CaGeH2O4 (I-42d): pressure required for a target lattice parameter c

Runs with r2SCAN in VASP are used to locate the pressure at which the lattice parameter c of CaGeH2O4 (I-42d) equals 6.296 Å, within 0.010 Å. Available settings for the runs: 0, 3, 6 and 9 GPa. No other values can be run.

Run 1, at 3 GPa, gives 6.426 Å. Current value: too high. Since pressure usually shortens the lattice parameters, the next setting is 9 GPa. Result: 6.293 Å.

The target was 6.296 Å, and this result is within tolerance. Done. Exactly 6.296 Å would lie at about 8.86 GPa, interpolated from the runs.